Which of 13 crystals that contain magnesium has a mean nearest-neighbour distance of 2.3534 Å, within 0.0300 Å? The mean nearest-neighbour distance is calculated with revPBE in VASP, one candidate at a time.

Known values of the mean atomic mass are given for all candidates in the following table.

| candidate | mean atomic mass (u) |
|---|---|
| MgSiO3 (R3c) | 20.08 |
| MgNb2Pb3O9 (P-3m1) | 65.05 |
| Mg2MoN2Cl (P-6m2) | 34.67 |
| Ba3MgNb2O9 (P-3m1) | 51.07 |
| Mg3VO4 (Pm-3m) | 23.48 |
| Ca2MgGe2Pb (P-4m2) | 76.15 |
| MgPb2SeS2 (P3m1) | 96.97 |
| Mg2MoN2F (P-6m2) | 31.93 |
| Mg4TeS3 (Cm) | 40.12 |
| MgCd3Se4 (Amm2) | 84.68 |
| Mg2MoBrN2 (P-6m2) | 42.08 |
| MgZn5S6 (P3m1) | 45.30 |
| Mg2MoIN2 (P-6m2) | 49.91 |

Earlier results for crystals that contain magnesium show that a higher mean atomic mass mostly goes with a larger mean nearest-neighbour distance. This is used to guide the choice of candidates.

The first crystal calculated is Mg2MoBrN2, with a mean nearest-neighbour distance of 2.2316 Å. Too low a value calls for a higher mean atomic mass, and Mg2MoIN2, with 49.91 u, is calculated next, yielding 2.3484 Å. The target, 2.3534 Å, is met by this crystal, which is therefore the one sought.